## Solving for the biaxial strain in the (010) plane at which HfGeO4 (Cmmm) reaches a target mean nearest-neighbour distance

The target is a mean nearest-neighbour distance of 1.907 Å for HfGeO4 (Cmmm), within 0.002 Å. The setting to vary is the biaxial strain in the (010) plane. Each run uses PBEsol in VASP 6.6.1. The available settings are -2.4, -1.6, -0.8 and 0 %. No others can be used.

First run: at 0 %, the value is 1.937 Å. The value so far is too high. We know that stretching a crystal usually moves its atoms apart. The next setting is therefore −0.8 %. It gives 1.922 Å.

The linear estimate from the last two runs is about −1.60 %. We run the nearest setting, −1.6 %. The result is 1.908 Å. This matches the target of 1.907 Å within the tolerance. The search ends after three runs.